The question is at which share of Ti replaced by Zr the lattice parameter a of TiB2 (P6/mmm) reaches 3.087 Å, to within 0.008 Å. Calculations with UPET at the PET-OMAD-S level are used to answer it. Calculations are, however, available only at 0, 33.3, 66.7 and 100 %, so the answer must be drawn from these settings alone.

Starting at 33.3 %, one obtains 3.072 Å. The result lies below the target, but one run cannot indicate the direction to move. A second run at 0 % gives 3.018 Å. The change moved the value away from the target, and 66.7 %, on the opposite side, is tried next. This yields 3.113 Å. The available settings do not permit the target to be met. The results for 33.3 % and 66.7 %, which are neighbours, lie on either side of 3.087 Å, yet each misses it by more than the tolerance. 33.3 % gives the closest value, 3.072 Å. A straight line between the two results crosses the target at around 46 %.